Among 14 crystals that contain magnesium, one with a Young's modulus of 76.9 GPa, within 10.0 GPa, is sought. Each candidate gets a separate r2SCAN+rVV10 calculation in the unnamed code. Earlier calculations provide these mean nearest-neighbour distances for the candidates:

| candidate | structure | mean nearest-neighbour distance (Å) |
|---|---|---|
| MgHfAl2O6 | P4/mmm | 1.94 |
| MgZnCd2O4 | Amm2 | 2.01 |
| MgPbO3 | R3c | 2.06 |
| Mg3SnO | Pm-3m | 2.35 |
| BaMg4Si3 | P4/mmm | 2.77 |
| MgTiO3 | R3c | 1.89 |
| Mg3Sc | Cu3Au type | 3.18 |
| MgSiAs2 | I-42d | 2.42 |
| MgZnSn2O6 | R3 | 2.03 |
| MgZnCd2S2O2 | Amm2 | 2.11 |
| MgSiAsP | I2_12_12_1 | 2.35 |
| MgBe3O4 | I-42m | 1.69 |
| MgHf2ZnO6 | R3 | 2.03 |
| Mg3ZnO4 | Cmmm | 2.09 |

Among crystals that contain magnesium, earlier results link a larger mean nearest-neighbour distance to a lower Young's modulus in most cases. The search uses this.

Candidate one is Mg3SnO, at 133.4 GPa. This is too high, so the next candidate has a larger mean nearest-neighbour distance: MgSiAs2, at 2.42 Å. It gives 82.0 GPa. The search ends here. This crystal meets the target of 76.9 GPa.